Here 9 crystals that contain selenium are searched for a minimum direct gap of 0.381 eV, within 0.030 eV. PBE+D3 runs in GPAW 26.7.0 take them one after another. These calculations used structures already relaxed with PBE+D3(BJ). Each candidate comes with a known mean atomic mass, as follows:

```
candidate   structure  mean atomic mass (u)
SnSeS            C2/m                 76.58
SbAsTeSe2         R3m                 96.44
Sn2SeS3            Cm                 68.76
GaIn3Se3S        P3m1                 85.39
In4Se3S            Cm                 91.03
Ga3InTeSe3       P3m1                 86.06
GaInSeS         P-6m2                 73.89
Ga2TeSe          P3m1                 86.50
SnSeS              Cm                 76.58
```

The choice rests on earlier results for crystals that contain selenium. There, the minimum direct gap is mostly smaller where the mean atomic mass is higher.

A first run on Ga2TeSe returns a minimum direct gap of 0.325 eV. To bring the value up, the next candidate has a lower mean atomic mass: GaIn3Se3S (85.39 u). It returns 0.394 eV. The search ends here, after two runs. This crystal is the one sought.